For LiFe3Co3Ge4 (R3m), we search for the share of Ge replaced by Si that brings the net spin moment per atom to 0.63 μB. A result within 0.02 μB counts as a match. The method is rSCAN, and the program is VASP 6.6.1. Before these calculations, the structures had been relaxed with a different method, PBE. Only the following settings are possible for the runs: 0, 25, 50, 75 and 100 %.

We start at 100 %. The result is 0.57 μB. The search started at one end of the range, and the result was too low. That leaves only the settings on one side. I chose 75 % for the next run. The result was 0.63 μB. This is within the tolerance of the target, so the search ends.